## Which of the crystals of space group Pmm2 has the wanted density of states near the Fermi level

Among 12 crystals of space group Pmm2, which one has a density of states near the Fermi level of 1.085 states/eV per atom, within 0.040 states/eV per atom? Calculations with PBEsol in SIESTA 5.4.2 check one candidate at a time. The table below gives the volume per atom for each candidate. The values come from earlier calculations.

| candidate | volume per atom (Å³) |
|---|---|
| Ag3Sb | 19.1 |
| RbLaAl2Ge2 | 25.6 |
| FeCo3 | 10.6 |
| Zr3TaSi3Ge | 17.4 |
| CoCu | 10.8 |
| Si2GeC | 15.6 |
| Cu3Ag3Sn2 | 16.1 |
| InBSbP | 21.6 |
| TiTaV2Si4 | 14.0 |
| AlCuRh2 | 13.2 |
| AlGa3Sb3N | 23.3 |
| GaBiAsP | 27.7 |

We choose by volume per atom. For crystals of space group Pmm2, a larger volume per atom has mostly gone with a lower density of states near the Fermi level. The first candidate is Cu3Ag3Sn2. Its density of states near the Fermi level comes out as 0.267 states/eV per atom. This is too low, so we need a smaller volume per atom. CoCu has 10.8 Å³. Its result is 1.071 states/eV per atom. This is the crystal we were looking for.